Among 10 crystals of space group P3m1 that contain oxygen, one with a formation energy of -3.584 eV/atom within 0.040 eV/atom is the goal. We compute the formation energy candidate by candidate with PBE+D3(BJ) in VASP.

Earlier calculations give the volume per atom of each candidate, as the table below lists.

```
candidate  volume per atom (Å³)
AlBiO3                    13.24
ReSnTeO8                  17.34
Zn3Cu3S5O                 17.42
Ta4Se7O                   19.92
YScO3                     12.29
CaHg2SnO5                 13.61
ZnSnO2                    15.35
SnTeSeO8                  15.78
MoSnTeO8                  16.38
Hg2GeSnO5                 14.83
```

Earlier results for crystals of space group P3m1 that contain oxygen show that those with a larger volume per atom mostly have a higher formation energy, and this guides the choice of the next candidate.

A calculation for Ta4Se7O, the first candidate, yields -0.934 eV/atom. To bring the result down, the next candidate is AlBiO3, whose volume per atom of 13.24 Å³ is smaller. It gives -1.783 eV/atom. The value lies above the target, and YScO3, with a smaller volume per atom of 12.29 Å³, comes next. The calculation yields -3.567 eV/atom. This crystal fits the target of -3.584 eV/atom, and the search concludes after three runs in total.